## Target elastic constant C12 among crystals of space group Fm-3m

Among 15 crystals of space group Fm-3m, we search for one with an elastic constant C12 of 67.7 GPa, within 6.0 GPa. Candidates are calculated one at a time with r2SCAN in GPAW.

Earlier calculations provide the formation energies below for the candidates.

| candidate | formation energy (eV/atom) |
|---|---|
| Rb2PtCl6 | -1.489 |
| K2PtCl6 | -1.456 |
| Rh7W | -0.101 |
| Rb2PtI6 | -1.083 |
| HfTiBr6 | -1.470 |
| Cd6Mo | 0.122 |
| HfTiCl6 | -1.871 |
| Rb2SnCl6 | -1.762 |
| Cs2AgBiBr6 | -1.426 |
| Rb2PbCl6 | -1.576 |
| Cs2PtI6 | -1.138 |
| Cs3Bi | -0.498 |
| AlCu3 | -0.182 |
| K3Bi | -0.501 |
| Zn6Mo | -0.038 |

Among crystals of space group Fm-3m, a higher formation energy has mostly gone with a higher elastic constant C12 in earlier results. The search uses this as a guide.

The search begins with Rb2PbCl6, at 11.3 GPa. The value is below the target. A candidate with a higher formation energy, Rb2PtI6 at -1.083 eV/atom, gives 9.5 GPa. Rb2PtI6 takes the result further from the target, contrary to expectation from its formation energy. Other factors matter, and the search continues. Since the value falls short of the target, K3Bi follows, with a higher formation energy (-0.501 eV/atom) and a result of 12.2 GPa. Since the value falls short of the target, Cd6Mo follows, with a higher formation energy (0.122 eV/atom) and a result of 66.2 GPa. This crystal satisfies the target within tolerance and is the one sought.